Among 14 films with (10-10) faces, which one has an electron affinity equal to 3.048 eV, to within 0.100 eV? We answer this by calculating the electron affinity of candidates in turn, using LDA in GPAW. All geometries were taken from earlier relaxations with PBEsol.

Earlier calculations have provided the band gap for every candidate. These are collected in the following table.

| candidate | crystal structure | film | band gap (eV) |
|---|---|---|---|
| CdTe(10-10) | wurtzite | 15.8 Å | 0.990 |
| GaIn3N4(10-10) | – | 12 Å, Ga at the surface | 0.415 |
| Al2Ga2In2As3P3(10-10) | – | 7 Å, P at the surface | 1.169 |
| GeSn(10-10) | wurtzite | 11.2 Å, H-capped | 0.329 |
| Al4As3N(10-10) | – | 14 Å, N at the surface | 0.825 |
| Ca2HN(10-10) | P-3m1 | 9.0 Å | 1.250 |
| K2GeF6(10-10) | P-3m1 | 19.5 Å | 5.809 |
| HgS(10-10) | P6_3mc | 7.2 Å | 0.234 |
| MgO(10-10) | – | 14 Å, Mg at the surface | 2.775 |
| InN(10-10) | – | 12 Å, In at the surface | 0.281 |
| GaP(10-10) | wurtzite | 13.3 Å | 1.282 |
| MgZnCdTe3(10-10) | P6_3mc | 11.6 Å | 1.485 |
| AlIn3N4(10-10) | – | 12 Å, Al at the surface | 0.497 |
| Mg4CdO5(10-10) | – | 14 Å, Cd at the surface | 1.427 |

Earlier results for films with (10-10) faces show that those with a larger band gap mostly have a smaller electron affinity. We use this to guide the choice.

Starting with K2GeF6(10-10), the calculation gives 1.868 eV. That is too low, so we turn to a crystal with a smaller band gap: MgO(10-10), whose band gap is 2.775 eV. It gives 3.019 eV. This is the crystal that meets the target of 3.048 eV, and we stop after two runs.